Calculations with r2SCAN+SOC in the unnamed code search 8 crystals of space group P6_3/mmc that contain carbon for a density of 3.9 g/cm³, within 0.3 g/cm³. One candidate is calculated at a time. For all candidates, the mean atomic mass is known in advance. The values are as follows.

```
candidate  mean atomic mass (u)
Hf3Al3C5                  61.50
Hf2GaC                   109.68
Nb2GeC                    67.61
Ti3Al3C5                  25.87
Nb2AlC                    56.20
Nb2InC                    78.16
Hf3AlC2                   97.75
Sc2GaC                    42.91
```

Among crystals of space group P6_3/mmc that contain carbon, a higher mean atomic mass mostly goes with a higher density, according to earlier results. The search made use of this.

The search starts with Nb2GeC. The result is 7.8 g/cm³.

The result is above the target. So the next candidate has a lower mean atomic mass: Sc2GaC, at 42.91 u. It gives 4.1 g/cm³.

This crystal is the one sought. The search needed two runs in total.